Aim: find the biaxial strain in the (001) plane at which GeSn5 (F222) has a mean nearest-neighbour distance of 2.912 Å (tolerance 0.001 Å). Method: PBEsol, run in VASP 6.6.1. The available settings are -3, -2, -1 and 0 %. No runs are possible between or beyond them.

First run at -1 %: 2.920 Å. The result is too high, and stretching a crystal usually moves its atoms apart. Moved to -2 % accordingly, which gives 2.915 Å. The last two runs, joined by a straight line, meet the target at roughly -2.6 %. Using -3 %, the nearest available, gives 2.912 Å. This is close enough to 2.912 Å, so the search ends here, after three runs.